This section searches 11 crystals of space group I4/mmm for a minimum optical phonon frequency of 61 cm⁻¹, within 3 cm⁻¹. Each candidate is calculated in turn with EAM in LAMMPS 22 Jul 2025. The following table gives the mean atomic mass of each candidate, known beforehand.

| candidate | mean atomic mass (u) |
|---|---|
| Ta4Ag | 166.33 |
| Al2Pt | 83.01 |
| CuPd2 | 92.13 |
| TaPd3 | 125.05 |
| Cu4Ag5 | 88.17 |
| Ta8Au | 182.73 |
| Fe3Pd4Pt | 98.54 |
| Ag5Au4 | 147.47 |
| TaMo2 | 124.28 |
| CoCu8 | 63.03 |
| Ta8W | 181.27 |

For crystals of space group I4/mmm, earlier results link mean atomic mass and minimum optical phonon frequency. A higher value of one mostly comes with a lower value of the other. The choice of candidates follows this.

TaMo2 is calculated first. It gives 153 cm⁻¹. This result is too high. A crystal with a higher mean atomic mass is therefore next. This is Ta8Au, with a mean atomic mass of 182.73 u. It gives 60 cm⁻¹. The target of 61 cm⁻¹ is reached within the tolerance. This crystal is the answer, found after two runs.